Searching crystals that contain vanadium for a target elastic constant C33

This part records a search among 16 crystals that contain vanadium for an elastic constant C33 of 201 GPa, within 10 GPa. Each candidate was calculated on its own with PET-MAD-S 1.6 in UPET.

From earlier calculations I already have the formation energy of every candidate. They are listed here:

| candidate | structure | formation energy (eV/atom) |
|---|---|---|
| HfTiVN3 | P3m1 | -1.703 |
| VPdGe | P4/nmm | -0.333 |
| Ba2VBiN4 | P4mm | -0.578 |
| NbVSiC | R3m | -0.492 |
| V4Au5 | I4/mmm | 0.043 |
| TiVGe2 | R-3m | -0.244 |
| V4Ag5 | I4/mmm | 0.233 |
| VAlGe2 | R3m | 0.445 |
| Zr3VRu3Si2 | P-62m | -0.768 |
| V2WCN2 | P3m1 | -0.889 |
| TaNb3VN5 | R3m | -1.114 |
| VZn2Al | P4/mmm | -0.190 |
| TiV2C3 | P-3m1 | -0.749 |
| VAu3 | P4/mmm | -0.007 |
| V2Ga | I4/mmm | -0.227 |
| VGe2Sb | R3m | 0.258 |

I chose candidates using a trend from earlier results for crystals that contain vanadium. Within this group, a higher formation energy is mostly accompanied by a lower elastic constant C33.

1. The search began with VAu3, which gave an elastic constant C33 of 152 GPa.
2. Since the result was too low, the next candidate needed a lower formation energy. I chose VZn2Al, with -0.190 eV/atom, and got 205 GPa.

With this result within the tolerance, the search is over after two runs, and this is the crystal I was after.